Rigid-ion Morse calculations in LAMMPS are used to find the pressure at which BaZrO3 (cubic perovskite) has a lattice parameter a of 4.11 Å, to within 0.01 Å. Only the settings 0, 3, 6 and 12 GPa are open for runs.

First run at 6 GPa: 4.15 Å.

The value so far is too high. Since pressure usually shortens the lattice parameters, the next setting is 12 GPa, which gives 4.12 Å.

That lies close enough to the target of 4.11 Å, and the search stops here after two runs.